Using TPSS in VASP 6.6.1, we calculate the density of NbVC (P3m1) at several settings of the share of Nb replaced by W, looking for the one that gives 10.1 g/cm³ within 0.2 g/cm³. Runs are available at 0, 33.3, 66.7 and 100 % and at no other settings.

We start at 0 % and get 6.9 g/cm³. The value from the first run, made at the end of the range, is too low. The remaining settings all lie on one side, so 33.3 % comes next. It yields 8.4 g/cm³. Drawing a straight line through the last two results, we expect the target near 71 %. We run at 66.7 %, the closest setting we can use, and get 10.1 g/cm³. This result is close enough to the target, so the search stops after three runs.